**Screening crystals that contain aluminium for a target formation energy**

Goal: one of 11 crystals that contain aluminium with a formation energy of -3.07 eV/atom, within 0.10 eV/atom. Candidates are calculated singly with PBE in VASP 6.6.1.

The mean nearest-neighbour distance of each candidate is known from earlier calculations and is listed below.

| candidate | structure | mean nearest-neighbour distance (Å) |
|---|---|---|
| Al3GaSb2As2 | Fmm2 | 2.5585 |
| Al7Co2Cu3Ru2 | P4mm | 2.5398 |
| AlIn7N8 | Pm | 2.1069 |
| Al4Ga4AsN7 | Pm | 1.9598 |
| AlPb | R-3m | 3.2433 |
| AlIn5Ni2 | P2/m | 2.7601 |
| Al3FeO6 | R3 | 1.8910 |
| Al2Ga2BP5 | R3m | 2.2578 |
| LuAlSi2O7 | C2/m | 1.7109 |
| TiAl3Ni2 | P-3m1 | 2.5581 |
| TaAl2Ag | I4/mmm | 2.8344 |

I choose the next candidate using a trend seen earlier for crystals that contain aluminium: where the mean nearest-neighbour distance is larger, the formation energy is mostly higher as well. The first candidate is Al2Ga2BP5, with a formation energy of -0.34 eV/atom. That is too high, so I take a crystal with a smaller mean nearest-neighbour distance next: Al3FeO6, whose mean nearest-neighbour distance is 1.8910 Å. It gives -2.53 eV/atom. The straight line through the last two results crosses the target at a mean nearest-neighbour distance near 1.8006 Å. The nearest candidate still open is LuAlSi2O7, with 1.7109 Å, and its result is -3.06 eV/atom. The result lies within the tolerance, so this crystal is the one sought.